### Search for the share of In replaced by Al that gives GaIn4As5 (Cm) a target density

At which share of In replaced by Al does the density of GaIn4As5 (Cm) come to 4.8 g/cm³, within 0.1 g/cm³? Calculations with PET-OMAD-S+D3(BJ), run in UPET 0.3.1, are used to answer this. No settings other than 0, 37.5, 62.5, 75 and 100 % are available for runs.

A first run at 75 % gives 4.6 g/cm³. The result falls short of the target. To learn the direction, a second run is made at 100 %. It gives 4.1 g/cm³.

A straight line through the last two runs reaches the target at about 65 %. The nearest available setting, 62.5 %, gives 4.8 g/cm³. The target of 4.8 g/cm³ is met within the tolerance. The search is complete after three runs.